# Searching among crystals that contain titanium for a crystal with a chosen band gap

Which of 11 crystals that contain titanium has a band gap of 3.802 eV, to within 0.100 eV? The band gap is calculated for one candidate after another with HSE06 in the unnamed code. As input, the calculations used structures previously relaxed with r2SCAN.

The mean atomic mass is already known for each candidate and is listed below.

| candidate | structure | mean atomic mass (u) |
|---|---|---|
| SrLaTi2O6 | I-42m | 42 |
| TiTaC2 | P-6m2 | 63 |
| TiNiGe | P-62m | 60 |
| TiGeO4 | Pmn2_1 | 31 |
| BaTiO3 | P4mm | 47 |
| SrCaTi2O6 | Fm-3m | 32 |
| TiS2 | Pca2_1 | 37 |
| Mg2TiGeO6 | C2/m | 27 |
| Ba2ZrTiO6 | P4/mmm | 51 |
| Ti2AlN | P6_3/mmc | 34 |
| Ti2Ta2VN5 | P-6m2 | 58 |

Guiding the choice is a rule from earlier results for crystals that contain titanium: as mean atomic mass rises, band gap mostly falls. The search begins with TiS2, which gives 1.083 eV. The value lies below the target. A candidate with a lower mean atomic mass is needed. Mg2TiGeO6, at 27 u, gives 3.831 eV. With this result the crystal that was looked for has been found.